Sought: a crystal among 14 crystals of space group C2 whose band gap is 2.87 eV, within 0.20 eV. The band gap is obtained with LAK in VASP 6.6.1, for one candidate at a time. The structures used here were obtained beforehand by relaxation with PBE. The candidates are listed below together with their known mean atomic mass.

| candidate | mean atomic mass (u) |
|---|---|
| TaNbN2 | 75.47 |
| LaYTa2O8 | 59.81 |
| SnO2 | 50.24 |
| Si3Pb2C5 | 55.87 |
| NaGaP2S7 | 34.46 |
| LuInSi2O7 | 41.63 |
| Te2Se | 111.39 |
| Y2TaNbO8 | 48.30 |
| Si4GeSnO12 | 27.54 |
| SiSn3O8 | 42.68 |
| Ta4As3P | 122.44 |
| Sn3Pb2C5 | 83.06 |
| Zr3Hf3Ti2O16 | 48.37 |
| Mg2Ge2AsP3 | 45.21 |

A trend known from earlier results for crystals of space group C2 was used: a higher mean atomic mass mostly goes with a smaller band gap. First, Te2Se is calculated, giving a band gap of 0.66 eV. With the result too low, TaNbN2 is taken next, as its mean atomic mass of 75.47 u is lower. It gives 0.74 eV. Since the value is too low, a candidate with a lower mean atomic mass is chosen. LuInSi2O7 (41.63 u) gives 4.06 eV. The straight line through the two latest results indicates a mean atomic mass of about 53.76 u. Among those left, Si3Pb2C5, at 55.87 u, is nearest. It yields 2.19 eV. A straight line through the last two results puts the target at a mean atomic mass of about 50.69 u. Of the remaining candidates, SnO2 comes closest with 50.24 u, and it gives 2.74 eV. The target of 2.87 eV is matched within the tolerance by this crystal, and the search was closed after five runs.